At which share of Nb replaced by Ta does TiNbAl2 (P4/mmm) reach a density of 5.00 g/cm³, within 0.10 g/cm³? We answer this with PBEsol calculations in the unnamed plane-wave code. Only the settings 0, 16.7, 50, 83.3 and 100 % are available for runs.

The first run, at 83.3 %, gives 6.92 g/cm³.
The value is above the target. With only one point, the direction is unclear, so we try 16.7 % and get 5.40 g/cm³.
Still short of the target, though in the right direction, we continue to 0 % and get 5.02 g/cm³.
The target of 5.00 g/cm³ is thus met within the tolerance after three runs.